### Finding the pressure at which AlInO3 (cubic perovskite) reaches a wanted volume per atom

Here I determine the pressure at which AlInO3 (cubic perovskite) reaches a volume per atom of 9.83 Å³, within 0.02 Å³, by calculation with PBE in VASP. I can only carry out calculations at 0, 3, 6 and 9 GPa and at no other setting.

I start at 3 GPa, which gives 10.11 Å³. 6 GPa is the next setting I try, because the value is too high and pressure lowers the volume per atom. It yields 9.96 Å³. I draw a straight line through the last two results. It meets the target near 8.6 GPa, so I run at 9 GPa, the closest setting, and get 9.82 Å³. I am now within the tolerance of the target and stop after three runs.